On the choice of biaxial strain in the (0001) plane for a specified maximum zone-centre phonon frequency without LO shift in LiScS2 (R-3m)

We determine the biaxial strain in the (0001) plane for which the maximum zone-centre phonon frequency without LO shift of LiScS2 (R-3m) comes to 384 cm⁻¹, within 1 cm⁻¹, by a sequence of calculations with PBE+D3(BJ)-ATM in the unnamed code. At settings other than -3, -2, -1 and 0 %, no runs could be done.

At 0 %, the first calculation yields 370 cm⁻¹.

The value from the first run is too low, and that run used the extreme setting. Accordingly, the search continues on the one remaining side with −2 %, which gives 384 cm⁻¹.

This lies within the tolerance, and the search ends after two runs.